Using CP2K 2026.2 with PBEsol, we search for the strain along [010] under uniaxial stress at which the volume per atom of Si7Ge3Sn4 (Imm2) comes to 25.178 Å³ within 0.008 Å³. The calculations are limited to a fixed set of settings, namely 0, +0.5, +1 and +1.5 %.

A first calculation at 0 % yields 25.125 Å³. So far the value is too low. Since stretching a crystal usually gives it more volume, the next run moves to the side that this points to, with +0.5 %, and gives 25.182 Å³. Since this lies within the tolerance, no further runs are needed.